We want to find the share of Cd replaced by Zn at which Cd8TeSe3S4 (Pm) has a lattice parameter b of 4.032 Å, give or take 0.020 Å. To find it, we run PBE calculations in the unnamed plane-wave code. The available settings are limited to 0, 12.5, 50, 87.5 and 100 %.

The first calculation is done at 100 %. It comes out at 3.994 Å.
The first run already used a setting at one end of the range, and its result came out too low. That leaves only the settings on one side, so the next run uses 50 %, which gives 4.146 Å.
From a straight line through the previous two runs, the estimate is about 88 %. The next run is at 87.5 %, as near to it as we can get, giving 4.037 Å.
The result falls within the tolerance, so the search is finished after three runs.